The question is which number of layers gives HfSe2 (P6_3/mmc) an ionisation energy of 6.33 eV, allowing 0.03 eV. It is settled by PBE+D3(BJ) calculations in GPAW. Calculations are available only at the following settings: 1, 2, 3 and 4 layers.

Starting at 4 layers yields 5.75 eV. Too low a value at the very first setting, which lies at one end of the range, leaves settings on one side only. Of these, 3 layers is tried next and gives 5.89 eV. The last step went the right way but not far enough, so the next run goes further, to 2 layers. It gives 6.08 eV. A further step in the same direction, to 1 layer, returns 6.34 eV. That result meets the target of 6.33 eV within the tolerance, so no further runs are needed.